**Screening of films with (110) faces by electron affinity**

Goal: find among 9 films with (110) faces one with an electron affinity of 3.196 eV within 0.030 eV. Candidates are calculated one after another using HSEsol in VASP. The crystal structures were relaxed beforehand with PBEsol.

Known band gaps from earlier calculations, listed by candidate:

```
candidate      crystal structure                     film  band gap (eV)
InAs(110)                      –   9 Å, As at the surface            1.5
MgZn2O3(110)                   –   9 Å, Mg at the surface            2.3
In3As2P(110)              C222_1                   17.1 Å            1.4
ZnS(110)                       –   10 Å, S at the surface            3.6
ZnSe(110)            zinc blende                   10.0 Å            2.8
Zn5Se2S3(110)                  –  10 Å, Se at the surface            3.2
In2AsP(110)                    –    9 Å, P at the surface            1.5
GaB2As3(110)              Cmc2_1                   16.1 Å            1.4
SiGe(110)            zinc blende          5.9 Å, H-capped            2.1
```

For films with (110) faces, earlier results link band gap and electron affinity. A larger band gap mostly means a smaller electron affinity. The next candidate is chosen on that basis.

Starting candidate: In3As2P(110), with 3.882 eV.

That is too high. Next comes a crystal with a larger band gap: ZnSe(110), at 2.8 eV. It gives 3.531 eV.

The value is too high, so the search moves to a larger band gap. ZnS(110) has 3.6 eV, and its result is 3.216 eV.

This is the crystal the search was for. The search ends.